Which crystal has a Fermi velocity of 2.8 ×10⁵ m/s, within 0.2 ×10⁵ m/s? There are 16 crystals that contain nickel to choose from. We calculate the Fermi velocity for one at a time, with LDA in GPAW. From earlier calculations, each candidate has a known volume per atom. The table gives them.

| candidate | structure | volume per atom (Å³) |
|---|---|---|
| ScGaNi2 | Heusler | 12.790 |
| FeNi | P4/mmm | 10.333 |
| MgNiP | half-Heusler | 13.799 |
| Fe2CoNi | P4/mmm | 10.093 |
| NiCu3 | Cmmm | 10.680 |
| Al2Ni | I4/mmm | 12.773 |
| MnGaNi2 | I4/mmm | 11.214 |
| NiW | P4/mmm | 12.612 |
| Al2Ni | P-3m1 | 13.159 |
| NiRu2 | P-3m1 | 12.257 |
| MgNi2Sb | Heusler | 13.616 |
| Al2NiRu | P4/mmm | 12.222 |
| AlNiCu | half-Heusler | 13.378 |
| VNiSi | half-Heusler | 12.939 |
| FeCoNi2 | C2/m | 10.225 |
| NiSe | NiAs type | 14.310 |

For crystals that contain nickel, earlier results link the two properties: a larger volume per atom mostly comes with a higher Fermi velocity. This tells us which candidate to try. For ScGaNi2, the first candidate, we get 4.9 ×10⁵ m/s. The result lies above the target. So we turn to MnGaNi2, which has a smaller volume per atom of 11.214 Å³. Its value is 3.1 ×10⁵ m/s. By a linear estimate, the target needs a volume per atom of about 10.951 Å³. The nearest crystal left is NiCu3, with 10.680 Å³. Its value is 4.8 ×10⁵ m/s. For NiCu3 the value moved the wrong way. The rule of thumb fails here. The volume per atom alone does not decide the result. We continue. We are too high. A crystal with a smaller volume per atom should help. FeCoNi2 has 10.225 Å³ and gives 2.7 ×10⁵ m/s. So this is the crystal we wanted. The search took four runs.